Among 10 silver-doped crystals, we seek one whose gap between filled and empty levels equals 1.7 eV within 0.1 eV, evaluating the candidates one after another with HSE06 in the unnamed code.

Earlier calculations provide the distance to the site's neighbours for every candidate, as summarised below.

```
candidate  crystal structure                      defect  mean distance to neighbours (Å)
BaSi2                   Pnma  Ag-doped, cell of 24 atoms                            2.688
Cd2SnO4                 Pbam  Ag-doped, cell of 28 atoms                            2.364
CuBC4N4                P-43m  Ag-doped, cell of 40 atoms                            2.251
MgSe                wurtzite  Ag-doped, cell of 48 atoms                            2.632
MgHgS2                    Cm  Ag-doped, cell of 32 atoms                            2.518
HfPbO3                   R3c  Ag-doped, cell of 30 atoms                            2.672
CdCu2SiS4             Pmn2_1  Ag-doped, cell of 32 atoms                            2.549
CdGeAs2                I-42d  Ag-doped, cell of 40 atoms                            2.578
Si3N4                   P31c  Ag-doped, cell of 56 atoms                            2.035
BaCu2O2             I4_1/amd  Ag-doped, cell of 30 atoms                            2.076
```

Among silver-doped crystals, a larger distance to the site's neighbours has mostly gone with a smaller gap between filled and empty levels in earlier results, which helped direct the search. The search starts with Ag-doped CdGeAs2, for which the gap between filled and empty levels is 0.0 eV. Since the result lies below the target, we turn to a crystal with a smaller distance to the site's neighbours, namely Ag-doped Cd2SnO4 (2.364 Å), which yields 1.7 eV. This is the crystal that was sought, and the search ends here.